We're looking among 12 crystals of two elements for one with an elastic constant C44 of 15.7 GPa, give or take 3.0 GPa. Each candidate is calculated with PBEsol in VASP 6.6.1, one after the other. Earlier calculations give us the mean nearest-neighbour distance for each candidate. They are collected here:

```
candidate   structure  mean nearest-neighbour distance (Å)
VN            WC type                                2.043
Au7W            Fm-3m                                2.877
InTe           I4/mcm                                3.000
AgHg        CsCl type                                2.904
AlRh        NiAs type                                2.559
Y2O3             R-3c                                2.223
LiTl            Fd-3m                                3.027
TaS4           P4/mcc                                2.254
Mg3Bi      Cu3Au type                                3.226
Pd5Mo           P-62m                                2.719
Ni3N4           Fd-3m                                1.841
ZnCu        NiAs type                                2.569
```

Among crystals of two elements, a larger mean nearest-neighbour distance has mostly gone with a lower elastic constant C44 in earlier results, so we can use the mean nearest-neighbour distance as a guide.

Let's begin with Y2O3. Its elastic constant C44 is 65.7 GPa. The result is above the target, so we pick a crystal with a larger mean nearest-neighbour distance, namely AlRh at 2.559 Å, and get 62.0 GPa. We're over the target, so the next candidate should have a larger mean nearest-neighbour distance. Au7W has 2.877 Å, and it comes out at 35.7 GPa. A straight line through the last two results puts the target at a mean nearest-neighbour distance of about 3.119 Å. Of the crystals left, LiTl comes nearest with 3.027 Å, and it gives 14.1 GPa. That is within the tolerance, so this crystal is the one we were looking for, found after four runs.